For RuWO4 (P-42_1m), a density of 8.249 g/cm³ is wanted, with a tolerance of 0.010 g/cm³. The biaxial strain in the (001) plane is changed from run to run, and the density is calculated each time with PET-OMat-S in UPET. Calculations can be run only at the following settings: 0, +1, +2 and +3 %.

At 0 %, the first run gives 8.535 g/cm³. The result obtained so far is too high. This can be corrected by using the fact that stretching a crystal usually lowers its density. On that basis +2 % is chosen, giving 8.348 g/cm³.

From the last two runs, a straight line gives about +3.1 % for the target. The closest available setting, +3 %, is chosen, and 8.248 g/cm³ is found. The result is close enough to the target, 8.249 g/cm³, and no further runs are needed. In total, three runs were made.